The task is to find the biaxial strain in the (110) plane at which the volume per atom of CdTe (zinc blende) reaches 34.216 Å³, to within 0.030 Å³. Calculations with Stillinger-Weber in LAMMPS 22 Jul 2025 are used to answer it. The settings that can be calculated are -1.5, -1, -0.5 and 0 %. Values in between cannot be run.

The initial run was made at 0 % and gave 34.430 Å³. The result stands too high, and stretching a crystal usually gives it more volume. On that basis −1 % is chosen next and gives 33.987 Å³. Drawing a straight line through the two most recent results puts the target near −0.48 %. At −0.5 %, the closest available setting, the result is 34.207 Å³. This is within tolerance of the target, so the search ends after three runs.